### Screening crystals that contain germanium for a particular refractive index

Calculations with PBE in VASP 6.6.1 are used to identify which of 12 crystals that contain germanium reaches a refractive index of 1.81, within 0.05. The candidates are treated one at a time.

For each candidate, the band gap is already known from previous calculations:

| candidate | structure | band gap (eV) |
|---|---|---|
| ScInGe2O7 | C2 | 2.75 |
| HfGeO4 | P6_3mc | 4.49 |
| Si3GeO8 | C2 | 4.65 |
| GeO2 | C222_1 | 3.24 |
| ZnGeCl6 | R-3 | 1.43 |
| HfGeN2O | Cc | 3.34 |
| ZrHfGeO6 | P3m1 | 2.05 |
| TiGeO3 | Amm2 | 2.06 |
| Si2GeC3 | P6_3mc | 1.93 |
| GeC | wurtzite | 2.35 |
| GeO2 | R32 | 3.14 |
| HfGeO4 | Pc | 3.40 |

In crystals that contain germanium, as earlier calculations show, a larger band gap mostly coincides with a lower refractive index. The search takes this tendency as its guide.

The first calculation, for Si2GeC3, yields 2.72. Too high, then. Moving to a larger band gap leads to HfGeO4 (Pc) (3.40 eV), for which the calculation returns 2.17. Linear estimation gives a band gap of about 4.36 eV for the target. Among the candidates left, HfGeO4 (P6_3mc) lies nearest at 4.49 eV, and its result is 1.52. No crystal emerged from this search. According to the results and the rule that steered it, the crystal in question ought to have a band gap of between 3.40 eV and 4.49 eV, but none of the candidates still untried lies there. The nearest value, 1.52, belonged to HfGeO4 (P6_3mc).